For Si3C (P3m1), the strain along [0001] under uniaxial stress is varied until the volume per atom equals 15.09 Å³ within 0.01 Å³. Each run is a PBE calculation in SIESTA. The accessible settings are limited to -0.5, 0, +0.5 and +1 %.

Run 1 at +0.5 %: 15.13 Å³. Status: too high. Because stretching a crystal usually gives it more volume, the search moves to -0.5 %, which yields 15.05 Å³. The last two runs, joined by a straight line, give an estimate of about 0.00 %. The next run is at 0 %, the nearest setting available, and gives 15.09 Å³. This satisfies the tolerance, so no further runs are needed. Total: three runs.